For NbSiAs (P4/nmm), the biaxial strain in the (001) plane is varied until the volume per atom comes within 0.04 Å³ of 15.61 Å³. All runs use PET-OMat-S in UPET. Runs are available only at -3.6, -2.4, -1.2 and 0 %.

First run: 16.16 Å³ at -1.2 %. The value so far is too high. It is known that stretching a crystal usually gives it more volume. The next setting is therefore -2.4 %. It gives 15.87 Å³.

The next setting comes from a straight line through the last two runs, which gives about -3.5 %. The nearest available choice is -3.6 %. The run there gives 15.59 Å³. The search ends here, after three runs. The result is within the tolerance.